**The electron affinity of CaSnO2 (single layer) as the biaxial strain in its plane is varied**

Using HSE06@PBE in GPAW 26.7.0, we searched for the biaxial strain in its plane at which CaSnO2 (single layer) has an electron affinity of 1.78 eV, within 0.01 eV. All structures were first relaxed with PBE. Only -1.6, -0.8, 0, +0.8 and +1.6 % are available as settings for the runs.

We started at -0.8 %. This gives 1.80 eV. The value exceeds the target. A second run at +0.8 % gives 1.84 eV. The linear estimate is -1.60 %. The nearest setting we can use is -1.6 %. It gives 1.78 eV. This meets the target within the tolerance. The search required three runs.